A crystal with a chosen ionisation energy among single layers

I looked for a crystal with an ionisation energy of 6.404 eV, within 0.080 eV, among 15 single layers, working through them one at a time with LDA in VASP.

Earlier calculations give the band gap for every candidate, and I have collected these in the following table.

| candidate | band gap (eV) |
|---|---|
| BP | 0.8 |
| GeC | 2.1 |
| MgBr2 | 4.8 |
| Cd2I3Cl | 2.1 |
| LuSBr | 2.7 |
| ZrHfP2I2 | 0.8 |
| Mg4I3Br5 | 3.8 |
| MgPb2O3 | 2.7 |
| MnSnP2Se4S2 | 0.5 |
| TaReS4 | 1.4 |
| AlBN2 | 3.3 |
| Sb4Te3S3 | 0.6 |
| Hf3TeSeS4 | 0.5 |
| MgI2 | 3.5 |
| ZnCd3I8 | 2.2 |

Since earlier results for single layers show that a larger band gap mostly comes with a higher ionisation energy, I let this guide the choice.

I started with AlBN2, whose ionisation energy came out at 5.493 eV. Since the result was below the target, I moved to MgBr2, with a larger band gap of 4.8 eV, and got 7.444 eV. From a straight line through the last two results I estimated a band gap of about 4.0 eV, and Mg4I3Br5, at 3.8 eV, was the closest one still untried. Its result was 6.509 eV. A linear estimate from the last two results gives a band gap of roughly 3.7 eV, so I took MgI2, the nearest of those left at 3.5 eV, and got 6.472 eV. That makes this crystal the one being looked for, and the search stops here.